**Density of ScGa2InO6 (P-3m1) as a function of biaxial strain in the (0001) plane**

For ScGa2InO6 (P-3m1), the density depends on the biaxial strain in the (0001) plane. This search finds the biaxial strain in the (0001) plane that gives a density of 5.72 g/cm³, within 0.01 g/cm³. The calculations are done with PET-MAD-S 1.6 in UPET. The available settings are limited to -2, -1, 0, +1 and +2 %.

At 0 %, the first run gives 5.83 g/cm³.

The value so far is too high. Since stretching a crystal usually lowers its density, the next setting is taken from the side this points to. That setting is +1 %. It gives 5.77 g/cm³.

The last two results define a straight line. This line meets the target at about +1.8 %. The next run uses the nearest setting, +2 %, and gives 5.72 g/cm³.

The target of 5.72 g/cm³ is reached within the tolerance. The search stops after three runs.